## Finding the pressure at which ZrO2 (P4_2/nmc) reaches a target density

Calculations with PBE in VASP are used to find the pressure at which the density of ZrO2 (P4_2/nmc) equals 5.976 g/cm³ to within 0.010 g/cm³. Only the settings 0, 2, 4 and 6 GPa were available for the runs.

First, 0 GPa is tried, giving 5.905 g/cm³. It is known that pressure raises the density. With the present value too low, the next run therefore uses 4 GPa, which yields 6.046 g/cm³. From a straight line through the last two points, about 2.0 GPa should reach the target. Running at the nearest setting, 2 GPa, gives 5.978 g/cm³. Since this result is close enough to the target of 5.976 g/cm³, the search ends.